### Which biaxial strain in the (0001) plane yields the wanted volume per atom for YbC6 (P6_3/mmc)

At what biaxial strain in the (0001) plane does YbC6 (P6_3/mmc) have a volume per atom of 9.85 Å³, within 0.02 Å³? PET-OMat-S runs in UPET are used to find out. At -2.25, -1.5, -0.75 and 0 % a run is possible, and at no other setting.

The first run, at −2.25 %, gives 9.65 Å³.
So far the result is too low, and stretching a crystal usually gives it more volume. That points to −1.5 %, which gives 9.75 Å³.
A straight line through the last two runs reaches the target near −0.75 %. The nearest available setting is −0.75 %, which gives 9.85 Å³.
This lies within the tolerance. Done in three runs.